Finding a target effective electron mass among crystals of space group Pmm2

13 crystals of space group Pmm2. Looking for an effective electron mass of 0.378 mₑ (within 0.020 mₑ). One calculation per candidate, PBEsol in VASP 6.6.1.

The table lists the band gap for each candidate. These values come from earlier calculations.

<table>
<tr><th>candidate</th><th>band gap (eV)</th></tr>
<tr><td>Cd4Te3Se</td><td>0.5</td></tr>
<tr><td>CaHfSnPbO6</td><td>3.3</td></tr>
<tr><td>LiZr2BiO6</td><td>2.6</td></tr>
<tr><td>ZrHf3S8</td><td>0.6</td></tr>
<tr><td>ZrSn2Pb3O9</td><td>1.8</td></tr>
<tr><td>HfSi2GeO8</td><td>2.8</td></tr>
<tr><td>KCuAgI3</td><td>1.5</td></tr>
<tr><td>RbYSO</td><td>1.4</td></tr>
<tr><td>Zr3HfS8</td><td>0.7</td></tr>
<tr><td>ZrHfGe2O6</td><td>1.4</td></tr>
<tr><td>ZrSiGe2O6</td><td>1.6</td></tr>
<tr><td>Sr2LaNbO6</td><td>2.4</td></tr>
<tr><td>Ba3SrSn4O12</td><td>1.2</td></tr>
</table>

For crystals of space group Pmm2, a larger band gap mostly goes with a larger effective electron mass. That is from earlier results. We use it to pick the next candidate.

Run 1 is Zr3HfS8. Its effective electron mass comes out at 0.240 mₑ.

Too low a result points to a larger band gap, and Ba3SrSn4O12, at 1.2 eV, is calculated next, yielding 0.268 mₑ.

Linear estimate for band gap: 3.2 eV. CaHfSnPbO6 is closest among those left, with 3.3 eV. Value 0.613 mₑ.

From the last two results, a straight line points to a band gap of about 1.9 eV. Ran ZrSn2Pb3O9 (1.8 eV): 0.394 mₑ.

So this crystal meets the target of 0.378 mₑ. Search finished after four runs.